### Target volume per atom of MgZn4Hg3S8 (Pm): determination of the strain along [100] under uniaxial stress

The strain along [100] under uniaxial stress is sought at which MgZn4Hg3S8 (Pm) has a volume per atom of 23.115 Å³ within 0.010 Å³. Each run is a SevenNet-0 calculation in SevenNet. Settings other than 0, +0.75, +1.5 and +2.25 % are not available.

Starting at 0 % gives 23.025 Å³. So far the value is too low, and stretching a crystal usually gives it more volume. This points to +1.5 %, which gives 23.139 Å³. The target lies between the results at 0 % and +1.5 %, so the next run is at +0.75 %, between them. It gives 23.083 Å³. No setting meets the tolerance. The target 23.115 Å³ lies between the results for +0.75 % and +1.5 %, but neither is close enough. The nearest is +1.5 %, with 23.139 Å³. Linear interpolation reaches the target at about +1.18 %.

The table lists every run above in the order in which it was made.

| strain (%) | volume per atom (Å³) |
|---|---|
| 0 | 23.025 |
| 1.5 | 23.139 |
| 0.75 | 23.083 |